The goal is to find the biaxial strain in the (0001) plane at which the volume per atom for Ga2InP3 (P3m1) comes to 21.81 Å³, within 0.04 Å³. I ran PBEsol calculations in Quantum ESPRESSO 7.5 at several settings. Only -2.25, -1.5, -0.75 and 0 % are available as settings for the runs, so intermediate values can't be checked directly.

At −0.75 %, the first calculation comes out at 21.58 Å³. The current value is too low, and stretching a crystal usually gives it more volume. That makes 0 % the sensible next step. It gave 21.84 Å³. That's within the tolerance, so the search is done. Between the calculated settings, interpolation puts exactly 21.81 Å³ at around −0.087 %.